A crystal of required lattice parameter b, sought among crystals of space group P2/m

This entry seeks a crystal with a lattice parameter b of 3.977 Å, within 0.020 Å, among 13 crystals of space group P2/m. Each candidate is calculated in turn with PBE+D3(BJ), using GPAW 26.7.0.

The known mean atomic masses of the candidates are as follows.

| candidate | mean atomic mass (u) |
|---|---|
| ScSbTeSe2 | 90 |
| NbInP2Br2 | 72 |
| GeSnSe2S2 | 69 |
| HfPtTe4 | 147 |
| ZrTi3S8 | 41 |
| ZrTiSn2Te8 | 116 |
| ZrHf2TaSe8 | 105 |
| ZrPtSe2S2 | 85 |
| ZrTaSe4 | 98 |
| PdPtS4 | 72 |
| ZrSnS4 | 56 |
| HfTaSe2S2 | 97 |
| HfTiS4 | 59 |

For crystals of space group P2/m, earlier calculations indicate that the lattice parameter b is mostly larger where the mean atomic mass is higher. The selection of candidates follows this trend.

The search begins with GeSnSe2S2, which gives 3.633 Å.

The value lies below the target, so ZrTiSn2Te8, whose mean atomic mass of 116 u is higher, is calculated next, giving 3.860 Å.

The straight line through the two most recent results meets the target at a mean atomic mass of about 140 u. Nearest of the rest is HfPtTe4, at 147 u, with a result of 3.988 Å.

The target is met by HfPtTe4, at 3.988 Å, after three runs.